Which of the films with (11-20) faces that contain chlorine reaches the wanted electron affinity

This search goes through 13 films with (11-20) faces that contain chlorine to find an electron affinity of 2.87 eV, within 0.10 eV. One candidate is calculated at a time, using PBEsol in GPAW 26.7.0. The table below gives the mean nearest-neighbour distance of every candidate, taken from earlier calculations.

```json
[
  {"candidate": "Cs2BrCl(11-20)", "crystal structure": "R-3m", "film": "10.0 Å", "mean nearest-neighbour distance (Å)": 3.37},
  {"candidate": "ZnCdNCl(11-20)", "crystal structure": "R3m", "film": "3.5 Å", "mean nearest-neighbour distance (Å)": 2.05},
  {"candidate": "Ba2PCl(11-20)", "crystal structure": "R-3m", "film": "9.2 Å", "mean nearest-neighbour distance (Å)": 3.04},
  {"candidate": "Cd2PCl(11-20)", "crystal structure": "R3m", "film": "6.5 Å", "mean nearest-neighbour distance (Å)": 2.45},
  {"candidate": "Cd4SbPCl2(11-20)", "crystal structure": "–", "film": "9 Å, Sb at the surface", "mean nearest-neighbour distance (Å)": 2.54},
  {"candidate": "RbKCl2(11-20)", "crystal structure": "R-3m", "film": "9.0 Å", "mean nearest-neighbour distance (Å)": 3.06},
  {"candidate": "NaAgBrCl(11-20)", "crystal structure": "R3m", "film": "6.1 Å", "mean nearest-neighbour distance (Å)": 2.58},
  {"candidate": "Cd4BiPCl2(11-20)", "crystal structure": "–", "film": "9 Å, Bi at the surface", "mean nearest-neighbour distance (Å)": 2.55},
  {"candidate": "CsBiClF5(11-20)", "crystal structure": "–", "film": "8 Å, Cl at the surface", "mean nearest-neighbour distance (Å)": 2.20},
  {"candidate": "CuAgBrCl(11-20)", "crystal structure": "P3m1", "film": "6.0 Å", "mean nearest-neighbour distance (Å)": 2.37},
  {"candidate": "Li4PCl(11-20)", "crystal structure": "R-3m", "film": "8.4 Å", "mean nearest-neighbour distance (Å)": 2.39},
  {"candidate": "Cd4AsPCl2(11-20)", "crystal structure": "–", "film": "9 Å, As at the surface", "mean nearest-neighbour distance (Å)": 2.51},
  {"candidate": "Cd2AsCl(11-20)", "crystal structure": "R3m", "film": "6.6 Å", "mean nearest-neighbour distance (Å)": 2.51}
]
```

Earlier results for films with (11-20) faces that contain chlorine show that those with a larger mean nearest-neighbour distance mostly have a smaller electron affinity. This guides the choice of the next candidate. For a start, Cd4SbPCl2(11-20) is taken. Its electron affinity is 4.31 eV. The result is above the target. A crystal with a larger mean nearest-neighbour distance is next, RbKCl2(11-20) at 3.06 Å, and it gives 1.39 eV. That is too low, so the next candidate has a smaller mean nearest-neighbour distance: NaAgBrCl(11-20), with 2.58 Å. It gives 2.80 eV. This crystal meets the target, which ends the search after three runs.